Here we have 10 crystals of space group Amm2, and we want the one whose transverse speed of sound is 1.881 km/s, within 0.070 km/s. We'll compute transverse speed of sound candidate by candidate with PET-OMat-S in UPET. From earlier calculations we already know the volume per atom for every candidate. The table lists them.

```
candidate     volume per atom (Å³)
LaYRe4Si2C2                 16.136
TiW2CN2                     10.298
Pd2Pt3RuSi3                 14.681
Mg6SnAs                     22.505
MgZnCd2Te4                  34.117
TiNbAl3RhRu4                14.389
FeCuBC                       8.468
Hg4TeSeS2                   30.346
Al3Fe2Ni3                   11.832
TaNb2WMo                    17.252
```

Here's a helpful pattern: among crystals of space group Amm2, the volume per atom and the transverse speed of sound tend to move in opposite directions. A larger volume per atom mostly means a lower transverse speed of sound. The first candidate is TaNb2WMo, which gives 2.140 km/s. Too high. Next is Mg6SnAs, whose volume per atom is larger at 22.505 Å³, and it gives 1.904 km/s. So the search stops here: this crystal is the one, found after two runs.